This section searches 12 crystals that contain manganese for one whose density is 6.952 g/cm³, within 0.300 g/cm³. Each candidate is calculated separately with PET-OMAD-S in UPET 0.3.1.

The following table gives the known mean atomic mass of every candidate.

```
candidate	mean atomic mass (u)
TiVMnFe (P4mm)	52.4
Sc4Mn7Al (P-3m1)	49.3
VMn (CsCl type)	52.9
Mn2B (I4/mcm)	40.2
MnSi (CsCl type)	41.5
MnBe2 (P6_3/mmc)	24.3
Mn2P (I4/mcm)	46.9
V3Mn (Cmmm)	51.9
Mn3Ir (P6_3/mmc)	89.3
MnAl6 (Cmcm)	31.0
Mn6PdIr (P-6m2)	78.5
La2Mn2I (P-6m2)	102.9
```

The choice was guided by a trend found in earlier results for crystals that contain manganese: where the mean atomic mass is higher, the density is mostly higher as well. For the first candidate, TiVMnFe, the density comes out as 7.300 g/cm³. To lower the result, a candidate with a lower mean atomic mass is selected: Sc4Mn7Al (49.3 u), giving 5.935 g/cm³. Since the result is too low, V3Mn is chosen next for its higher mean atomic mass of 51.9 u. Its calculated value is 7.097 g/cm³. This crystal is therefore the one sought.